Search for a target transverse speed of sound among crystals of three elements

This search aims to identify, among 14 crystals of three elements, one whose transverse speed of sound equals 2.337 km/s within 0.100 km/s. The transverse speed of sound of each candidate is computed individually with MACE-MPA-0 in MACE. Values of the mean nearest-neighbour distance from earlier calculations are available for all candidates and are collected below.

| candidate | structure | mean nearest-neighbour distance (Å) |
|---|---|---|
| In8AgAu | C222 | 2.89 |
| Pt2NCl | P-4m2 | 2.15 |
| Ca2OsH6 | Fm-3m | 1.92 |
| Cr8CN3 | C222 | 1.92 |
| GaInN2 | P3m1 | 2.01 |
| AlP3O9 | Cc | 1.55 |
| CoNi2Cu | Pmm2 | 2.48 |
| KMn2As2 | I4/mmm | 2.61 |
| Mn2SiB | Pmn2_1 | 2.09 |
| AlInAs2 | P-4m2 | 2.54 |
| Ni4Sb3S5 | R3 | 2.35 |
| Ge4TeSe3 | R3m | 2.69 |
| Y2Ga5In | I4/mmm | 3.06 |
| InAu2Sb | Pmmn | 2.85 |

The choice of the next candidate is guided by earlier results for crystals of three elements, in which a larger mean nearest-neighbour distance is mostly accompanied by a lower transverse speed of sound. The first candidate is InAu2Sb, with a calculated transverse speed of sound of 1.151 km/s. Since the value falls short of the target, the next candidate should have a smaller mean nearest-neighbour distance. The calculation for CoNi2Cu, whose mean nearest-neighbour distance is 2.48 Å, gives 3.093 km/s. Joining the last two results by a straight line places the target near a mean nearest-neighbour distance of 2.62 Å. Among the candidates left, KMn2As2 (2.61 Å) is the closest, and its calculation yields 2.152 km/s. From the last two results, a straight line gives a mean nearest-neighbour distance of about 2.58 Å as the estimate for the target. The candidate closest to it among those remaining is AlInAs2 (2.54 Å), for which the calculation gives 2.388 km/s. This lies within the tolerance, and the crystal is accordingly the one being looked for.